For GaInSbAs (Pm), the aim is a formation energy of −0.1712 eV/atom, within 0.0009 eV/atom. The question is what share of As replaced by P gets there, and SevenNet-0 calculations in SevenNet 0.13.0 answer it. Here the choice is restricted: a run can be set up at 0, 33.3, 66.7 and 100 %, but nowhere else.

Starting at 66.7 %, the calculation gives −0.1760 eV/atom. This lies below the target. A second run at 100 % is needed to find the direction, and it gives −0.1709 eV/atom.

That meets the target within the tolerance, so no further runs are needed. For exactly −0.1712 eV/atom, interpolation between the runs gives a setting of about 98.0 %.